We want to find the thickness of a film with (100) faces that brings the mean nearest-neighbour distance of Li2GePbS4 (I-42m) to 2.3680 Å, with a tolerance of 0.0006 Å, using r2SCAN calculations in VASP. Runs are available only at 6.5, 9.7, 13 and 16.2 Å, and no intermediate settings may be used.

Our first run is made at 16.2 Å, and it gives 2.3720 Å.

With the first setting taken from one end of the range, the value it gives is too high, and so the search can only continue in one direction. Moving on to 13 Å, we obtain 2.3682 Å. Since this is close enough to the target of 2.3680 Å, no further runs are needed.